# Finding the pressure that gives YB6 (Pm-3m) a chosen mean nearest-neighbour distance

Which pressure gives YB6 (Pm-3m) a mean nearest-neighbour distance of 1.795 Å, within 0.002 Å? We find out by calculation with AM05 in VASP. Only the settings 0, 2.5, 5, 7.5 and 10 GPa are open to us.

We begin at 0 GPa. The result is 1.817 Å.

So far the value is too high. We know that pressure usually brings the atoms closer together. The search therefore moves to 5 GPa. The result is 1.798 Å.

The direction was correct. The step was too short. At 7.5 GPa, further along, the value is 1.790 Å.

Consider the neighbours 5 GPa and 7.5 GPa. One result lies below 1.795 Å, the other above. Both lie outside the tolerance. The closer of the two is 5 GPa, at 1.798 Å. Drawing a straight line between them gives about 5.9 GPa for the target.